The goal is to find, among 12 crystals that contain tungsten, one with a formation energy of −0.9246 eV/atom ± 0.1000 eV/atom. Each candidate is calculated with r2SCAN in GPAW 26.7.0.

The mean atomic mass of each candidate is already known:

| candidate | structure | mean atomic mass (u) |
|---|---|---|
| W3Mo5N8 | P3m1 | 71 |
| TaWMo2P4 | Amm2 | 85 |
| TiTa2WSi4 | Pmm2 | 88 |
| Ba2CoWO6 | Fm-3m | 61 |
| W3C | Pnma | 141 |
| Ta3W3N4 | P4mm | 115 |
| TiWN2 | P-6m2 | 65 |
| HfW2MoN4 | P-3m1 | 87 |
| TaWCN | Pmm2 | 98 |
| TiNbW2O8 | Pmmm | 53 |
| Ti3WSi2Ge2 | Pm | 66 |
| TaAlW4Mo2 | P4/mmm | 142 |

For crystals that contain tungsten, earlier results link a higher mean atomic mass to a higher formation energy in most cases. This trend guides which candidate is tried next.

First, Ti3WSi2Ge2 is calculated, giving a formation energy of −0.3100 eV/atom. Above the target, so the search turns to a lower mean atomic mass. TiNbW2O8, at 53 u, yields −2.4666 eV/atom. A straight line through the two latest results suggests a mean atomic mass of about 62 u. The next run is for Ba2CoWO6, at 61 u, and gives −2.5638 eV/atom. The result for Ba2CoWO6 moved away from the target, against the rule of thumb, so the mean atomic mass is not all that counts. Since the value is too low, we choose TiWN2, whose mean atomic mass is higher at 65 u. The result is −0.9543 eV/atom. It is the crystal that was looked for, found after four runs.